Screening crystals that contain gallium for a chosen effective hole mass

Among 15 crystals that contain gallium, one with an effective hole mass of 0.339 mₑ is sought. The tolerance is 0.050 mₑ. Candidates are calculated one after another with PBE+D3(BJ) in GPAW. The crystal structures had been relaxed with PBE before these calculations. The table shows the minimum direct gap for each candidate. These values were obtained in earlier calculations.

```
candidate,minimum direct gap (eV)
GaBP2 (P3m1),0.96
AlGa5As3P3 (Pm),1.00
AlGa3AsP3 (Cm),1.35
AlGa3O6 (R3),3.18
AlGaS3 (R-3),1.53
AlGa7As5P3 (Cm),0.80
Ga3In2P5 (Imm2),0.92
AlGaIn2S6 (R3),0.84
Ga5As4P (I-4),0.47
Ga8SbP7 (Cm),0.46
LiGaC (P6_3/mmc),1.52
Al2Ga4As3P3 (Cm),1.02
Ga3In3As2P4 (Cm),0.31
AlGaInP3 (Imm2),1.41
Ga2O3 (R-3c),2.57
```

For crystals that contain gallium, earlier results link minimum direct gap and effective hole mass. A higher value of one mostly comes with a higher value of the other. The choice of candidates follows this.

A first calculation for AlGaInP3 yields an effective hole mass of 0.228 mₑ.

The result is too low. So the search turns to a larger minimum direct gap. The choice is AlGaS3, at 1.53 eV. Its result is 0.645 mₑ.

The result is too high. So the search turns to a smaller minimum direct gap. The choice is LiGaC, at 1.52 eV. Its result is 0.331 mₑ.

The tolerance is met. The search ends after three runs.